Tuning the density of ZnTe (zinc blende) by biaxial strain in the (110) plane

At which biaxial strain in the (110) plane does the density of ZnTe (zinc blende) reach 5.36 g/cm³, within 0.01 g/cm³? Calculations with PET-OMat-S in UPET 0.3.1 answer this. Runs are possible only at 0, +0.5, +1 and +1.5 %.

A run at +0.5 % comes first. It gives 5.39 g/cm³.

The current value is too high. The next setting follows from physics, because stretching a crystal usually lowers its density. We choose +1 %. It yields 5.35 g/cm³. This is close enough to the target of 5.36 g/cm³. The search is complete.